### Finding the share of Cl replaced by Br at which CsMgCl3 (R-3m) reaches a given density

At which share of Cl replaced by Br does CsMgCl3 (R-3m) have a density of 3.0 g/cm³, within 0.1 g/cm³? The calculations below, done with SevenNet-0 in SevenNet, answer this. Settings other than 0, 11.1, 55.6, 77.8 and 100 % cannot be run.

The first setting is 100 %. The result is 3.9 g/cm³. With the first run at the limit of the range giving a value that was too high, every remaining setting lies on one side of it. Next in line was 55.6 %, which gave 3.6 g/cm³.

Right direction, too short a step. Going further, to 11.1 %, gives 3.2 g/cm³. The last step went the right way but not far enough, so the next run is at 0 %, further on. It gives 3.0 g/cm³. This meets the target of 3.0 g/cm³ within the tolerance, and the search stops after four runs.